# Finding the biaxial strain in the (001) plane that gives BeNi (CsCl type) a chosen volume per atom

Task: find the biaxial strain in the (001) plane that brings the volume per atom of BeNi (CsCl type) to 8.711 Å³. The result may deviate by 0.010 Å³. We compute with PET-MAD-S 1.6 in UPET. Only the following settings can be computed: -1.6, -0.8, 0, +0.8 and +1.6 %.

First run: at +1.6 %, the value is 8.802 Å³. The value so far is too high. We know that stretching a crystal usually gives it more volume. The next setting is therefore +0.8 %. It gives 8.717 Å³. This is close enough. The search is complete after two runs.